Which of 8 crystals that contain boron has a density of states near the Fermi level of 0.23 states/eV per atom, within 0.01 states/eV per atom? I calculated the density of states near the Fermi level with LAK in VASP, one candidate at a time. The atomic positions and cells had been relaxed with rev-vdW-DF2 before I ran these calculations. Here is the mean atomic mass of each candidate, known in advance:

| candidate | mean atomic mass (u) |
|---|---|
| AlBAs2 (C2/m) | 47 |
| B2TeC (P3m1) | 40 |
| B2PN (P-3m1) | 17 |
| BSbN2 (Pmmn) | 40 |
| AlBP2 (C2/m) | 25 |
| BSbN2 (C2/m) | 40 |
| B2AsN (P-3m1) | 28 |
| B2SbN (P-3m1) | 39 |

For crystals that contain boron, earlier results show a clear tendency: a higher mean atomic mass mostly comes with a lower density of states near the Fermi level. I let this guide the choice. I started with AlBAs2, which gives 0.03 states/eV per atom. Since the value is too low, I chose AlBP2, with a mean atomic mass of 25 u, which is lower. The result is 0.23 states/eV per atom. That value is what I was looking for, so the search ends with this crystal.